The aim is to find the biaxial strain in the (110) plane that brings the maximum zone-centre phonon frequency without LO shift of BAs (zinc blende) to 691.73 cm⁻¹, within 1.00 cm⁻¹. Each run is a PBEsol calculation in VASP 6.6.1. For reference, the available settings are -1, 0, +1 and +2 %, and no others.

At +1 %, the first calculation yields 685.60 cm⁻¹. This is too low. One run does not show which way to go, so a second run is made at −1 %. It gives 708.94 cm⁻¹.

Since the runs at −1 % and +1 % bracket the target, we try 0 %, which lies between them. The result is 691.40 cm⁻¹. This lies within the tolerance, so the search ends after three runs.